At which biaxial strain in the (0001) plane does the density of SrZrN2 (R-3m) reach 5.595 g/cm³, within 0.020 g/cm³? r2SCAN calculations in VASP answer this. The entries for this crystal cover 0, +1.2, +2.4 and +3.6 % and no other settings.

At 0 %, the starting point, the result is 5.875 g/cm³.

The current result is too high, and stretching a crystal usually lowers its density. The search therefore moves to +2.4 %. This gives 5.659 g/cm³.

By linear estimate from the last two runs, the target lies near +3.1 %. The run at +3.6 %, the closest setting available, gives 5.557 g/cm³.

No available setting meets the target. The neighbouring settings +2.4 % and +3.6 % bracket 5.595 g/cm³, yet both results fall outside the tolerance. Setting +3.6 % comes closest with 5.557 g/cm³, and linear interpolation places the target near +3.2 %.